At which biaxial strain in the (0001) plane does the density of Zr2SnC (P6_3/mmc) come to 7.312 g/cm³, within 0.010 g/cm³? We find out with PBEsol in VASP. Our data set gives results at -1.5, -0.75, 0, +0.75 and +1.5 % only.

We start at 0 %. The result is 7.384 g/cm³. Physics points the way here: stretching a crystal usually lowers its density. With the value too high, we pick +0.75 %. The result is 7.316 g/cm³. The result is within the tolerance, so no further run is needed.